Calculations with PBE, run in GPAW, are made one candidate at a time to find which of 11 crystals of space group P6_3mc that contain sulfur reaches a formation energy of -0.4004 eV/atom, within 0.0200 eV/atom.

Each candidate is listed here with its mean atomic mass, which needs no new calculation.

```
candidate  mean atomic mass (u)
MgS                       28.18
Zn2SeS                    60.45
Zn3Se2S                   64.36
SrMnS3                    47.75
Mg2HgS3                   57.56
Be2HgS3                   52.47
PbS                      119.63
CaMnS3                    38.24
CdS                       72.23
MnPbS3                    71.66
ZnPbSeS                   95.90
```

Earlier results for crystals of space group P6_3mc that contain sulfur show that those with a higher mean atomic mass mostly have a higher formation energy. This guides the choice of candidates.

1. The first candidate is Be2HgS3, and its formation energy comes out as -0.6340 eV/atom.
2. To bring the value up, the search moves to a higher mean atomic mass. With 71.66 u, MnPbS3 is chosen, and it gives -0.3989 eV/atom.

This is the crystal that was sought, and no further candidates need to be checked.